Finding the biaxial strain in the (001) plane at which SrTiO3 (cubic perovskite) reaches a wanted minimum direct gap

For SrTiO3 (cubic perovskite), we ask which biaxial strain in the (001) plane gives a minimum direct gap of 2.07 eV, with a tolerance of 0.01 eV, and answer it with PBE runs in the unnamed plane-wave code. Runs can be performed at 0, +1.5, +3 and +4.5 %, but not at any intermediate setting.

Starting at +1.5 %, we obtain 2.14 eV.

The value is above the target. A second run at +3 % is needed to find the direction, and gives 2.07 eV.

The result falls within the tolerance, and no further runs are needed.